Target maximum zone-centre phonon frequency without LO shift among crystals of space group P2

Search over 11 crystals of space group P2 for a maximum zone-centre phonon frequency without LO shift of 957.4 cm⁻¹ within 20.0 cm⁻¹. Method: PET-OMat-S in UPET 0.3.1, one candidate per run.

Each candidate's mean nearest-neighbour distance, taken from earlier calculations, is listed below.

```
candidate  mean nearest-neighbour distance (Å)
CdHgTeS                                   2.64
Ti2Al5Pt                                  2.75
MgCuW2O8                                  1.91
HfTi2RuO8                                 1.96
Na6WSiO8                                  1.98
GaCuW2O8                                  1.92
WSiGeO6                                   1.71
ZrHf2MoO8                                 2.06
TaNbWSi6                                  2.57
MgZnTe2O8                                 1.94
TiNbVSi6                                  2.53
```

Earlier results for crystals of space group P2 show that those with a larger mean nearest-neighbour distance mostly have a lower maximum zone-centre phonon frequency without LO shift. This guides the choice.

The first candidate is ZrHf2MoO8, with a maximum zone-centre phonon frequency without LO shift of 770.2 cm⁻¹. The result is too low. WSiGeO6, with the smaller mean nearest-neighbour distance of 1.71 Å, follows and gives 968.1 cm⁻¹. This is the crystal sought. The search took two runs.